The task: find the biaxial strain in the (001) plane that gives SrF2 (fluorite) a minimum direct gap of 7.127 eV, within 0.010 eV. We calculate with LDA in ABINIT. Our data set gives results at -1.5, 0, +1.5 and +3 % only.

At 0 % the calculation gives 7.087 eV. We fall short of the target. A second run at +3 % shows the direction. It gives 6.654 eV. This moves away from the target. So the next run uses -1.5 %, in the opposite direction. It yields 7.121 eV. This lies within the tolerance of the target, so the search ends.